We now ask at which biaxial strain in its plane the film height of TaMoTeSe3 (single layer) reaches 3.612 Å, to within 0.006 Å, and we answer this with calculations using PET-OMat-S in UPET. In answering this, we are restricted to the settings at which a run can be made, namely -2, -1, 0, +1 and +2 %.

Our first run is made at 0 % and returns 3.554 Å. This is too low, and a single run does not tell us which way to move, so we make a second run at -2 %. It gives 3.616 Å. Since this is within the tolerance of the target, the search ends at this point.